Calculations (PET-OMAD-S, UPET) are used to find at which biaxial strain in the (100) plane the strain normal to the plane of NbW2Si3Ge3 (I4mm) equals -1.234 %, to within 0.100 %. Calculations can be carried out at -2, -1, +1 and +2 % and at no other settings.

A first run at +1 % gives -0.646 %. Result so far: too high. It is known that a crystal that is stretched in a plane usually gets thinner across it. Accordingly, +2 % was run next and gave -1.301 %. This meets the target of -1.234 % within the tolerance. No further runs were made. The interpolated setting for -1.234 % is about +1.90 %.